Setting the density of MgO (rock salt) by share of Mg replaced by Zn

At which share of Mg replaced by Zn does the density of MgO (rock salt) reach 5.252 g/cm³, within 0.200 g/cm³? Calculations with WC in SIESTA answer this question. At present, runs can be set up at 0, 25, 50, 75 and 100 % only.

A first run at 100 % results in 6.981 g/cm³. A value that is too high, from a first run at an extreme setting, leaves settings on one side only. Next in line was 50 %, which gave 5.254 g/cm³. This lies within the tolerance, and the search ends here.